For Ba2SrTi3O9 (Cm), we seek the biaxial strain in the (001) plane that yields a band gap of 2.47 eV to within 0.01 eV, by means of PBE calculations in VASP 6.6.1. The search is restricted to the discrete settings -1, -0.5, 0, +0.5 and +1 %.

Starting at 0 %, we obtain 2.38 eV. This falls short of the target, and a single run does not indicate the direction of change, so a second run is performed at +0.5 %, giving 2.43 eV. The last two runs, joined by a straight line, indicate a setting of about +0.90 %. The nearest available choice is +1 %, returning 2.47 eV. This value meets the target within the tolerance, and no further calculations are required.